# ZnCuSn2O4 (P4mm): control of the lattice parameter a by variation of the pressure

The aim is to identify the pressure for which the lattice parameter a of ZnCuSn2O4 (P4mm) equals 3.828 Å to within 0.001 Å. This is addressed by calculations with VASP 6.6.1 at the PBE+D3(BJ) level. The set of settings for which runs are possible is limited to 0, 0.5, 1, 1.5 and 2 GPa.

The search is started at 0 GPa, which yields 3.846 Å. The last value was found to be too high. This points to the side of 0.5 GPa, because pressure usually shortens the lattice parameters, and a value of 3.840 Å was obtained with that setting. The last two runs define a straight line that meets the target near 1.50 GPa. The closest setting that can be used is 1.5 GPa, which gives 3.829 Å. The target value, 3.828 Å, is thus reached within the tolerance, and the search was stopped.